Calculations with HSE06@PBE in GPAW 26.7.0 are used to track down the biaxial strain in the (001) plane at which the band gap of SiGeN2O (Cm) comes to 5.03 eV, allowing a margin of 0.02 eV. The crystal structures used here had previously been brought to equilibrium with PBE. Because runs can only be performed at -2.25, -1.5, -0.75 and 0 %, the question comes down to choosing among these settings.

The first run, at 0 %, gives 4.93 eV.

The search began at the edge of the range, where the result turned out too low. That narrowed the options to settings on one side only, and the following run, with -0.75 %, gives 5.03 eV. This result is close enough to the target of 5.03 eV, and the search stops.